This search looks for the pressure that gives Ta2O5 (I4/mmm) a density of 5.82 g/cm³, within 0.01 g/cm³. All runs use PBEsol in ABINIT 10.8.3. Only a fixed set of settings is available for runs, namely 0, 2.5, 5 and 7.5 GPa.

Our first run is at 5 GPa, with a result of 5.73 g/cm³. So far the result is too low. The physics helps here: pressure raises the density. Following that, we go to 7.5 GPa, which gives 5.82 g/cm³. This falls inside the tolerance, so the search is finished.